This search covers 10 crystals of space group R-3m. The target is a formation energy of -0.3389 eV/atom, within 0.0600 eV/atom. We run r2SCAN in VASP 6.6.1 for one candidate at a time. The table below shows the volume per atom for each candidate. These values come from earlier calculations.

| candidate | volume per atom (Å³) |
|---|---|
| Rb2Pb3Bi | 37.06 |
| K4HgP2 | 35.77 |
| In2TeS | 26.19 |
| ZrTa4C5 | 11.48 |
| NaTlO2 | 13.40 |
| Cd4SnSe3S2 | 22.74 |
| CuSbF4 | 13.38 |
| GaAl3N4 | 8.51 |
| Ge4SnSe3S2 | 22.04 |
| Ti3Zn2O8 | 11.20 |

Among crystals of space group R-3m, the formation energy is mostly higher where the volume per atom is larger. This is known from earlier results. We choose candidates with it in mind.

The first candidate is ZrTa4C5. The calculation gives -0.8118 eV/atom. The result is too low. Next comes a crystal with a larger volume per atom. We take NaTlO2 (13.40 Å³) and get -1.2523 eV/atom. The result for NaTlO2 moved away from the target. This goes against the rule of thumb. So the volume per atom is not all that counts. We continue the search. Since the value was too low, the next candidate had a larger volume per atom. This was In2TeS, with a volume per atom of 26.19 Å³, and it gave -0.4256 eV/atom. The value is below the target. So the next crystal should have a larger volume per atom. K4HgP2 has 35.77 Å³, and it gives -0.4863 eV/atom. Against the rule of thumb, K4HgP2 moves us away from the target. The volume per atom is clearly not all that counts. The search continues. Since the result falls short, Rb2Pb3Bi is chosen for its larger volume per atom of 37.06 Å³. Result: -0.3090 eV/atom. This is the crystal we were looking for.